### The lattice parameter c of ZrSiS4 (I4_1/amd) as a function of the pressure

Our aim is a lattice parameter c of 7.3347 Å for ZrSiS4 (I4_1/amd), within 0.0020 Å, by choosing the pressure. We find the right setting through r2SCAN calculations done with VASP 6.6.1. For this question, results are available only for 0, 1, 2 and 4 GPa.

At 0 GPa, the first calculation yields 7.3586 Å. The result is too high. Physics helps with the next choice here: pressure usually shortens the lattice parameters. Following this, we move to 1 GPa, which gives 7.3469 Å. Fitting a straight line to the last two points, we expect the target at roughly 2.0 GPa. The closest available choice, 2 GPa, yields 7.3350 Å. This is within the tolerance, so the search ends here.